**How we set the band gap of KNaFeF4 (I4mm) by changing the strain along [001] under uniaxial stress**

What we set out to find was the strain along [001] under uniaxial stress that brought the band gap of KNaFeF4 (I4mm) to 0.274 eV within 0.004 eV, using PBEsol calculations in GPAW 26.7.0. Only the settings -2, -1, 0, +1 and +2 % are admissible for the calculations.

At 0 %, the starting point, the calculation gave 0.308 eV. The value was above the target, but a single point did not show the direction, so we tried −2 % next and got 0.352 eV. Going by a straight line through the two latest results, the target sat at roughly +1.5 %. The closest setting on offer was +2 %, which came out at 0.271 eV. That landed within the tolerance, which ended the search.